**Setting the density of Ni2SiGe (Pmc2_1) through the biaxial strain in the (010) plane**

This workflow searches for the biaxial strain in the (010) plane that brings the density of Ni2SiGe (Pmc2_1) to 6.98 g/cm³ (tolerance 0.01 g/cm³). Each run is a PBE calculation in VASP. The workflow supports runs at the following settings only: -1, -0.5, 0, +0.5 and +1 %.

The search begins with a run at +1 %. The result is 6.90 g/cm³. At this point the result is too low. It is known that stretching a crystal usually lowers its density, so the search moves to +0.5 %, obtaining 6.94 g/cm³. Drawing a straight line through the two most recent points suggests about 0.00 %. The closest setting that can be used is 0 %, yielding 6.97 g/cm³. With this value inside the tolerance, the workflow finishes.